### Matching a set longitudinal speed of sound within a group of crystals of space group P2/m

The search looks among 14 crystals of space group P2/m for one with a longitudinal speed of sound of 7.20 km/s, within 0.20 km/s. Each candidate is calculated in turn with PET-MAD-S 1.6 in UPET.

The mean atomic mass of each candidate is already known. It is listed below.

| candidate | mean atomic mass (u) |
|---|---|
| Ta2WMoCN | 111.28 |
| AgW3 | 164.85 |
| YAl2InN4 | 39.21 |
| Cu3Au5Sn8 | 132.82 |
| Mg3SbAs | 53.92 |
| Ta2Mo2CN | 96.64 |
| Na2LiSc3S6 | 31.68 |
| NbVMo2O8 | 38.65 |
| NaLiSn4As4 | 80.45 |
| Hf3Ti3CN5 | 63.43 |
| Ti4Si3Ge | 43.54 |
| ScInN2 | 46.95 |
| Mg2AlIn | 47.60 |
| Zr3Hf3CN5 | 74.27 |

Among crystals of space group P2/m, a higher mean atomic mass mostly goes with a lower longitudinal speed of sound, according to earlier results. The search made use of this.

1. The first candidate is AgW3. Its longitudinal speed of sound is 4.64 km/s.
2. The result is too low. The next crystal, Ta2WMoCN, has a lower mean atomic mass of 111.28 u. It yields 5.26 km/s.
3. This falls short of the target. Hf3Ti3CN5 is chosen next, since its mean atomic mass of 63.43 u is lower. The result is 6.70 km/s.
4. By a linear estimate, the target lies at a mean atomic mass of about 46.82 u. The nearest candidate left is ScInN2 (46.95 u). It gives 7.31 km/s.

This crystal is the one sought. The search needed four runs in total.